A crystal with a chosen band gap among crystals that contain tin

Among 11 crystals that contain tin, the task is to find one with a band gap of 2.157 eV, within 0.080 eV. Candidates were run with PBE in the unnamed code, one by one. Previous calculations already provide the mean nearest-neighbour distance for all candidates. They are collected in the table.

| candidate | structure | mean nearest-neighbour distance (Å) |
|---|---|---|
| SnO2 | rutile | 2.0893 |
| SiGeSn2O8 | P2/m | 1.9006 |
| Al2Sn | Pnnm | 2.7086 |
| HfSnO4 | I4_1md | 2.0944 |
| TiTa2SnO8 | I-42m | 1.9489 |
| Zr2PtSnS8 | C2/c | 2.4814 |
| Sn3PbSe4 | Pm-3m | 3.0527 |
| Si5Sn2Pb | Cm | 2.5089 |
| Mg4SiSn3P8 | P3m1 | 2.4187 |
| MgSiSnO5 | Amm2 | 1.8822 |
| Zr10CuAuSn6 | P-31m | 2.8818 |

Among crystals that contain tin, a larger mean nearest-neighbour distance has mostly gone with a smaller band gap in earlier results, and the search uses this. The first candidate is Al2Sn, whose band gap comes out at 0.000 eV. Since the value is too low, the next candidate should have a smaller mean nearest-neighbour distance. That is MgSiSnO5, at 1.8822 Å, and it yields 2.171 eV. This crystal is the one we were looking for, so the search stops here.